# Target pressure for Cd (bcc): a search over volume per atom

At which volume per atom does the pressure of Cd (bcc) reach 3.9 GPa, within 0.4 GPa? I answer this with RPBE calculations in VASP 6.6.1. Available settings: 21.978, 22.724, 23.976, 24.975, 25.974, 26.973 and 27.971 Å³. Calculations at other settings are not possible.

Run one, at 21.978 Å³: 5.6 GPa. My current result is too high, and a smaller volume means a higher pressure. I therefore chose 22.724 Å³ and obtained 3.7 GPa. This result lies within the tolerance of the target, and I stop after two runs. By interpolation, the setting for exactly 3.9 GPa is about 22.645 Å³.